Reaching a chosen volume per atom in FeSbO4 (I-4m2) by adjusting biaxial strain in the (100) plane

We want to find the biaxial strain in the (100) plane at which FeSbO4 (I-4m2) attains a volume per atom of 13.274 Å³, to within 0.020 Å³. This is done with a series of calculations using PBE in the unnamed code. A run is possible at each of 0, +0.8, +1.6 and +2.4 %, and these are the only settings we can use.

We begin at 0 %, where the calculation yields 12.809 Å³. The result up to this point is too low. It is known that stretching a crystal usually gives it more volume, so the setting has to be shifted accordingly, and with +0.8 % the calculation gives 12.963 Å³. A straight line through the last two runs reaches the target at about +2.42 %. The nearest available setting is +2.4 %, and there the result is 13.271 Å³. The result is close enough to the target value of 13.274 Å³ to fall within the tolerance, and the search is complete after three runs.

All of the calculations mentioned above appear in the table below, listed in the order in which they were run.

```
strain (%)  volume per atom (Å³)
0                         12.809
0.8                       12.963
2.4                       13.271
```